This search covers 12 crystals of space group F-43m that contain platinum. The target is a minimum optical phonon frequency of 71.9 cm⁻¹, with a tolerance of 3.0 cm⁻¹, and I calculate the candidates singly with MACE-MPA-0 in MACE. For each candidate, the mean nearest-neighbour distance from earlier calculations is listed below.

| candidate | mean nearest-neighbour distance (Å) |
|---|---|
| GaFe2Pt | 2.603 |
| GaNiPtRe | 2.648 |
| GaNiCuPt | 2.577 |
| TiAlCuPt | 2.664 |
| MnAgPtPb | 2.889 |
| LiGaAgPt | 2.722 |
| MnAlAgPt | 2.714 |
| GaCdAgPt | 2.825 |
| MnGaNiPt | 2.619 |
| MnCoPtGe | 2.614 |
| Fe2PtSn | 2.701 |
| NiCu2Pt | 2.556 |

To choose the next candidate, I relied on earlier results for crystals of space group F-43m that contain platinum: in these, a larger mean nearest-neighbour distance mostly comes with a lower minimum optical phonon frequency.

The first calculation, for NiCu2Pt, gives 133.5 cm⁻¹.

The value is above the target. I therefore chose GaCdAgPt, with its larger mean nearest-neighbour distance of 2.825 Å, and got 70.5 cm⁻¹.

This is the crystal I was looking for, so the search ends after two runs.